Identifying a crystal with a target longitudinal speed of sound among crystals of space group I-4m2 that contain phosphorus

We sought, among 10 crystals of space group I-4m2 that contain phosphorus, a crystal with a longitudinal speed of sound of 8.4 km/s to within 0.1 km/s. Candidates were calculated one after another with PBEsol using VASP.

The candidates and their previously known mean atomic mass are as follows.

| candidate | mean atomic mass (u) |
|---|---|
| GaIn2AsP2 | 72.71 |
| AlGa2PN2 | 37.57 |
| LaYP2O8 | 34.81 |
| Al2GaP3 | 36.10 |
| Ga2CuPS2 | 49.68 |
| In2BP3 | 55.56 |
| AlB2AsP2 | 30.91 |
| Ga2InAsP2 | 65.19 |
| In2BAsP2 | 62.89 |
| Ga3In2As4P | 76.95 |

Among crystals of space group I-4m2 that contain phosphorus, a higher mean atomic mass has mostly been found together with a lower longitudinal speed of sound in earlier results, and the selection of candidates was guided accordingly.

We began with LaYP2O8, for which the longitudinal speed of sound is 6.6 km/s. The value lies below the target. The next candidate, AlB2AsP2, has a lower mean atomic mass of 30.91 u and gives 8.4 km/s. This crystal thus satisfies the target of 8.4 km/s within the tolerance and is the one sought.